We look for the pressure at which Pt (fcc) has a density of 21.8 g/cm³, within 0.1 g/cm³, using PET-OMat-S in UPET 0.3.1. Only the settings 0, 3, 6 and 12 GPa are available for runs.

The search begins with a run at 3 GPa, which gives 21.0 g/cm³. The value so far is too low. Since pressure raises the density, the next run uses 6 GPa, which gives 21.2 g/cm³. A straight line through the two latest results hits the target at about 15.0 GPa. The closest setting is 12 GPa, with a result of 21.8 g/cm³. This result is close enough to 21.8 g/cm³, so we stop here.